# Matching a set minimum direct gap among crystals of two elements

Which of 14 crystals of two elements has a minimum direct gap of 2.09 eV, within 0.20 eV? The minimum direct gap is calculated with rev-vdW-DF2 in Quantum ESPRESSO, one candidate at a time.

The table lists the formation energy of every candidate, taken from earlier calculations.

```
candidate    structure  formation energy (eV/atom)
PI3               P6_3                       −0.37
BeS        zinc blende                       −1.24
PbBr2             R-3m                       −1.13
LiCl         CsCl type                       −1.72
SbP5                Cm                        0.07
HfS2            P2_1/m                       −1.68
BeCl2        CdI2 type                       −1.37
MoSe2         P6_3/mmc                       −0.68
BeCl2         fluorite                       −0.55
BN                Fmm2                       −1.36
PbF2              Pnma                       −2.48
SiC           P6_3/mmc                        0.26
GeSe2             Fdd2                       −0.20
SiC           wurtzite                       −0.29
```

Earlier results for crystals of two elements show that those with a higher formation energy mostly have a smaller minimum direct gap. This guides the choice here.

First: GeSe2, with a minimum direct gap of 1.34 eV.

Too low. Next comes BeCl2 (fluorite), with a lower formation energy of −0.55 eV/atom, giving 1.99 eV.

With this result the search is complete: this crystal meets 2.09 eV.